The aim is to find, among 11 crystals of three elements, one with a band gap of 3.0 eV, within a tolerance of 0.1 eV. The calculations use vdW-DF-C09 in SIESTA and are done one candidate at a time. The crystal structures were relaxed beforehand with a different method, PBE. Each candidate's mean atomic mass is known in advance and appears in the table below.

```
candidate,mean atomic mass (u)
ZrSi2N4 (Pm),29
HgPd2Pt (C2/m),152
SiGeO4 (C2),27
TaNbN2 (Imm2),75
LaYCl6 (P-3),55
Si3SnO8 (R3m),28
MnNiF4 (Cmmm),32
Sr2RuO4 (I4/mmm),49
MgCr2O4 (Cmcm),27
BiFeO3 (R3m),63
Si5Ge2C3 (I-4m2),32
```

In earlier results for crystals of three elements, the band gap was mostly smaller when the mean atomic mass was higher. The next candidate is chosen with this in mind.

1. Starting with Sr2RuO4, we obtain 0.0 eV.
2. Since the value falls short of the target, SiGeO4 was taken next because of its lower mean atomic mass of 27 u. The result is 4.1 eV.
3. The value is too high, which points to a higher mean atomic mass. The next choice, Si5Ge2C3 at 32 u, yields 0.0 eV.
4. Too low. Moving to a lower mean atomic mass, the search takes Si3SnO8, at 28 u, which returns 3.0 eV.

That matches the target of 3.0 eV, so this crystal is the one sought.